## Search for the biaxial strain in the (11-20) plane that gives ZnSnO3 (R3c) the wanted minimum direct gap

Using VASP with HSE06, a series of runs for ZnSnO3 (R3c) was made to locate the biaxial strain in the (11-20) plane that gives a minimum direct gap of 3.208 eV to within 0.010 eV. Runs are restricted to -0.75, 0, +0.75 and +1.5 %.

Starting at 0 %, the calculation yields 3.151 eV.

Because the value is too low and one point alone gives no direction, the next run is placed at +1.5 %. It yields 2.946 eV.

The linear estimate based on the last two runs is about -0.42 %. Running at the nearest available setting, -0.75 %, yields 3.204 eV.

With this value inside the tolerance, the search is complete.